The aim is to find the biaxial strain in the (0001) plane at which LiOsO3 (R-3c) has a volume per atom of 9.52 Å³, within 0.02 Å³. Method: r2SCAN in the unnamed plane-wave code. The search is limited to -3, -1.5, 0, +1.5 and +3 %, as runs at other settings are not possible.

The first run, at −1.5 %, gives 9.65 Å³. So far the result is too high. Because stretching a crystal usually gives it more volume, the search moves to −3 %, which gives 9.53 Å³. The target is met at −3 %, with 9.53 Å³.